## Searching crystals that contain vanadium for a wanted formation energy

Among 13 crystals that contain vanadium, we look for one that reaches a formation energy of -2.13 eV/atom, within 0.09 eV/atom, calculating each candidate with PBE in SIESTA 5.4.2.

The table below lists the mean atomic mass of each candidate, which is already known:

```
candidate     structure  mean atomic mass (u)
VSO5               Pnma                  23.3
Hf2TiVN4           P2/m                  64.0
TaV4RuO12          Cmmm                  37.7
Nb2VSn             Ama2                  88.9
ZrTiVN3            I4mm                  38.7
Hf2Ti2VN5          R-3m                  57.4
TaVAl2O8             Cm                  34.5
TaVN2               P-6                  65.0
TiVSi      half-Heusler                  42.3
TaVCN               R3m                  64.5
TaV4FeO12          Cmmm                  35.1
Na2V3MnO8            R3                  27.3
Ta3VSe10             Cm                  98.8
```

Earlier results for crystals that contain vanadium guide the search. In these crystals, the formation energy is mostly higher when the mean atomic mass is higher.

A first calculation for ZrTiVN3 yields -1.64 eV/atom. The result lies above the target. We therefore turn to Na2V3MnO8, whose mean atomic mass of 27.3 u is lower, and obtain -2.17 eV/atom. This crystal is therefore the one the search looks for.